Runs with PET-OMAD-S in UPET 0.3.1 are used to find the pressure that brings the volume per atom of ZrTiSe4 (P-4m2) to 21.712 Å³, within 0.040 Å³. Calculations are available only at 0, 1, 2 and 3 GPa.

A first run at 0 GPa yields 22.009 Å³.

So far the result is too high, and pressure lowers the volume per atom. The search therefore continues with 1 GPa, giving 21.728 Å³. This meets the target of 21.712 Å³ within the tolerance after two runs.